**On the biaxial strain in the (0001) plane required for a given effective hole mass of MoS2 (P6_3/mmc)**

For MoS2 (P6_3/mmc), the biaxial strain in the (0001) plane is sought at which the effective hole mass equals 0.732 mₑ within a tolerance of 0.007 mₑ. The calculations are done with PBEsol in FLEUR MaX-R8.1. The structures entering these calculations were taken from an earlier relaxation with PBE+D3(BJ). The settings for which runs can be made are limited to -1.6, -0.8, 0, +0.8 and +1.6 %. Values between or beyond these cannot be calculated.

The first run, at -1.6 %, gives 0.791 mₑ. The first run, at the extreme setting, gave a value that was too high, which leaves only one direction open. The run at -0.8 % comes next and yields 0.745 mₑ.

The direction was correct but the step was insufficient. At +0.8 %, further along, the result is 0.668 mₑ. The target lies between the results at -0.8 % and +0.8 %, so the next run is made at 0 %, which lies between them. It gives 0.709 mₑ. The search ends without a setting that reaches 0.732 mₑ within the tolerance. Between the neighbouring settings -0.8 % and 0 % the target is crossed, but neither result is close enough. Of the two, -0.8 % comes closest with 0.745 mₑ. Interpolating linearly gives about -0.51 %.